Selecting a crystal by minimum direct gap from crystals that contain nitrogen

This section looks among 12 crystals that contain nitrogen for one whose minimum direct gap lies within 0.100 eV of 1.786 eV. Each candidate was calculated in turn with PBEsol in CP2K. For all candidates the mean atomic mass is known beforehand, as shown here.

| candidate | structure | mean atomic mass (u) |
|---|---|---|
| ZrSi2N4 | P2_1/m | 29.1 |
| ScAlN2 | P-6m2 | 25.0 |
| KSeCN | Pbcm | 36.0 |
| Si3Ge3N8 | R-3m | 29.6 |
| YInN2 | R-3m | 57.9 |
| Al2B3N5 | R3m | 15.6 |
| Ga5InN6 | Cm | 45.6 |
| Zr5SiN8 | I-4 | 42.6 |
| Sc2AlInN4 | P2/m | 36.0 |
| Al4GaInN6 | Cm | 31.4 |
| Sc4GaN5 | I4/m | 32.0 |
| Y3Sc2AlN6 | Cm | 39.0 |

Among crystals that contain nitrogen, a higher mean atomic mass has mostly gone with a smaller minimum direct gap in earlier results. This guided the choice of candidates.

I began with Al2B3N5, which gave 3.584 eV.

The value was too high. KSeCN has a higher mean atomic mass (36.0 u) and gave 3.588 eV.

With KSeCN, the value moved away from the target instead of toward it, so the mean atomic mass cannot be the only factor. With the result too high, a higher mean atomic mass was called for, and YInN2 (57.9 u) came next, giving 1.801 eV.

That places the crystal within the tolerance, and the search among the candidates ended there.